We searched for the strain along [100] under uniaxial stress at which Ba2LaNbO6 (C2/m) had a transverse strain of -0.53 %, allowing a deviation of 0.06 %. All runs used HSE06 in the unnamed plane-wave code. We could only run calculations at -2, -1, +1 and +2 %, so we limited the search to these settings.

At +1 %, the first calculation gave -0.28 %. We were too high at this stage. Since a crystal that is stretched in one direction usually shrinks across it, we moved to +2 %, on the side that should correct this. That run gave -0.57 %.

This met the target of -0.53 % within the tolerance, so we stopped. If we interpolated between our runs, exactly -0.53 % would come at about +1.86 %.